Among 13 crystals that contain palladium, one with a density of 13.415 g/cm³, within 0.200 g/cm³, is to be found. Candidates are calculated one by one with PBEsol in the unnamed plane-wave code.

We already know the mean atomic mass of all candidates:

| candidate | mean atomic mass (u) |
|---|---|
| PdRu3 (Cu3Au type) | 102 |
| AuPd2 (CdI2 type) | 137 |
| Co3Pd4Sn4 (P3m1) | 98 |
| NiPdSiGe (P2_1) | 66 |
| Na2PdC2 (P-3m1) | 35 |
| CrPd3 (Cu3Au type) | 93 |
| LaPdSb2 (P4/nmm) | 122 |
| CoPdSi2 (P2_1) | 55 |
| TiPd (P2_1/m) | 77 |
| Ag2AuPd (P-6m2) | 130 |
| PdRuSi (Amm2) | 79 |
| PdIrGe2 (P2_1) | 111 |
| InAgPdRe (F-43m) | 129 |

Among crystals that contain palladium, a higher mean atomic mass mostly goes with a higher density, according to earlier results. This helps us choose the next candidate.

For the first candidate, Na2PdC2, we obtain a density of 3.271 g/cm³. We are below the target, so we move to AuPd2, with a higher mean atomic mass of 137 u. Its result is 14.756 g/cm³. The linear estimate from the last two results is a mean atomic mass of about 125 u. We take LaPdSb2, whose mean atomic mass of 122 u is nearest, and obtain 8.175 g/cm³. Drawing a straight line through the last two points, we expect the target near a mean atomic mass of 134 u. The closest remaining candidate is Ag2AuPd, at 130 u, which yields 13.320 g/cm³. This crystal meets the requirement, and we stop here after four runs.